Search over strain along [0001] under uniaxial stress for a target maximum atomic spin moment of VSn2 (P6_422)

The maximum atomic spin moment of VSn2 (P6_422) was to be brought to 0.56 μB, within 0.01 μB, by choice of the strain along [0001] under uniaxial stress. The runs used PBEsol in VASP 6.6.1. Only the settings 0, +1.2, +2.4 and +3.6 % were available for the runs.

The search began at 0 %, which gave 0.46 μB. With the first run already at the end of the available settings and its result too low, only one side was left to search. The run at +2.4 % followed and gave 0.68 μB. From the last two runs, a linear estimate pointed to about +1.1 %. At +1.2 %, the nearest setting available, the result was 0.56 μB. The value lay within the tolerance, which ended the search.